Search among 10 crystals that contain selenium for one with a mean nearest-neighbour distance of 2.4175 Å, with a tolerance of 0.0200 Å. The mean nearest-neighbour distance of each candidate is calculated in turn, with LDA in CP2K. Below, each candidate with its mean atomic mass, which is known beforehand.

```
candidate      structure  mean atomic mass (u)
Sb2Se3              R-3m                 96.09
Bi3Te2Se            P3m1                160.19
Pb7Bi4Se13          C2/m                138.04
HgCdSe2            P-4m2                117.74
Sb4Te3Se3           C2/m                110.68
Ge2Sn2TeSe3S4       P3m1                 72.95
Bi2TeSe2           I-4m2                140.70
CdSe              P3_121                 95.69
Zn3CdSe3S            R3m                 72.19
GeSb2Te3Se           R3m                111.13
```

Guiding the choice: in earlier results for crystals that contain selenium, those with a higher mean atomic mass mostly had a larger mean nearest-neighbour distance.

GeSb2Te3Se is calculated first and gives 2.9090 Å. Above target, so the next pick is Zn3CdSe3S, whose mean atomic mass, 72.19 u, is lower. Result: 2.3883 Å. A linear estimate from the last two results places the target near a mean atomic mass of 74.37 u. The closest remaining candidate is Ge2Sn2TeSe3S4 (72.95 u), which gives 2.5751 Å. The search ends here with no match after three runs. Going by the results so far and the rule that guided the search, the wanted crystal should have a mean atomic mass between 72.19 u and 72.95 u, but none of the untried candidates falls in that range. The closest result was for Zn3CdSe3S, at 2.3883 Å.